Locating a target shortest interatomic distance for LiF (zinc blende) by scanning the pressure

We determine the pressure at which the shortest interatomic distance of LiF (zinc blende) reaches 1.64 Å within 0.02 Å, using PBE calculations in the unnamed plane-wave code. We considered exclusively the values -2, -1, 0, 3, 15, 30, 50, 75 and 100 GPa.

Starting from 0 GPa, the result is 1.89 Å.

The value so far is too high. Since pressure usually brings the atoms closer together, the next run uses 3 GPa and gives 1.86 Å.

The linear estimate from the last two runs is about 25.0 GPa. At 30 GPa, nearest to it, the result is 1.71 Å.

Linear estimation from the last two points suggests about 42.6 GPa, so 50 GPa is run next, yielding 1.65 Å.

This value is within the tolerance, and the search stops here after four runs.